**A search over the number of layers for the band gap of PbO (P4/nmm)**

At which number of layers does the band gap of PbO (P4/nmm) come to 2.521 eV, within 0.050 eV? This is determined here with rev-vdW-DF2 calculations carried out in Quantum ESPRESSO 7.5. Only the settings 1, 2, 3 and 5 layers are available for the runs.

The first calculation, at 5 layers, gives 1.515 eV. With the first run at an extreme setting and its value too low, all remaining choices lay on one side. Of these, 2 layers was taken next. Its result was 2.048 eV. The change was in the right direction, though too small, and the setting is therefore taken further, to 1 layer. The result is 2.513 eV. This is close enough to the target to end the search, which took three runs in total.